The density of TiO2 (I4_1/amd) as a function of the biaxial strain in the (001) plane

The aim of this part is to find the biaxial strain in the (001) plane at which the density of TiO2 (I4_1/amd) reaches 3.882 g/cm³, to within 0.005 g/cm³, using CHGNet 0.3.0+D3(BJ) calculations in the chgnet package. Only the settings -3, -1.5, 0, +1.5 and +3 % were available for the runs.

A first run was made at 0 % and gave 3.855 g/cm³. Physics gives a clear hint here: stretching a crystal usually lowers its density. With the value too low, the next setting to try was −1.5 %, and it produced 3.869 g/cm³. According to a straight line through the last two points, the target lies at about −2.9 %. The nearest setting that can be used is −3 %, which gives 3.884 g/cm³. This value is sufficiently close to the target, and so no further runs were needed.